# Os (hcp): locating the biaxial strain in the (0001) plane that yields a chosen Fermi velocity

The aim is to find the biaxial strain in the (0001) plane that brings the Fermi velocity of Os (hcp) to 7.912 ×10⁵ m/s, within a tolerance of 0.010 ×10⁵ m/s. The calculations are carried out with PBEsol in the unnamed code. No settings other than 0, +0.75, +1.5 and +2.25 % could be computed in this series.

A first calculation was made at 0 %. It gave 7.990 ×10⁵ m/s.

Because the first run was made at the extreme setting and its result was too high, the search can proceed in one direction only. The run at +0.75 % followed and gave 7.913 ×10⁵ m/s. The result agrees with the target of 7.912 ×10⁵ m/s within the tolerance, so no further runs are needed. The search took two runs.